Search over thickness of a film with (10-10) faces for a set band gap in InAs (wurtzite)

Calculations with r2SCAN, run in VASP, are used to find the thickness of a film with (10-10) faces at which InAs (wurtzite) has a band gap of 1.1 eV to within 0.1 eV. The choice of setting is confined to 3.7, 7.4, 11.2 and 14.9 Å.

The search starts at 3.7 Å, which gives 1.7 eV. The search began at one end of the range, where the value came out too high. Moving to the only side left, 11.2 Å gives 0.9 eV. With the target bracketed by 3.7 Å and 11.2 Å, the next run is at 7.4 Å, which gives 1.1 eV. This is within the tolerance, so the search ends.